## Adjusting pressure to reach a target band gap in Zr2HfO6 (I4/mmm)

Target for this search: a band gap of 3.63 eV for Zr2HfO6 (I4/mmm), within 0.01 eV, set by choosing the pressure. The runs are done with TPSS in VASP 6.6.1. Before these calculations, all structures were relaxed with PBEsol. The available settings are 0, 3, 6 and 12 GPa, and runs at settings in between are not possible.

A first run at 0 GPa comes out at 3.57 eV. Too low at the extreme setting means the remaining settings are all on one side. The next run uses 6 GPa and returns 3.63 eV. Being within the tolerance, this result concludes the search.